### Finding the strain along [100] under uniaxial stress that gives GeO2 (rutile) a chosen transverse strain

Wanted is the strain along [100] under uniaxial stress at which the transverse strain of GeO2 (rutile) comes to 0.509 %, give or take 0.050 %. The answer comes from calculations with PBE in Quantum ESPRESSO. Results can be obtained at -1.6, -0.8, +0.8 and +1.6 % only.

At -0.8 %, the first calculation gives 0.242 %. So far the value is too low. It is known that a crystal that is stretched in one direction usually shrinks across it. This points to -1.6 % as the next setting. The result is 0.486 %. The run at -1.6 % gives 0.486 %, which meets the target. The search took two runs.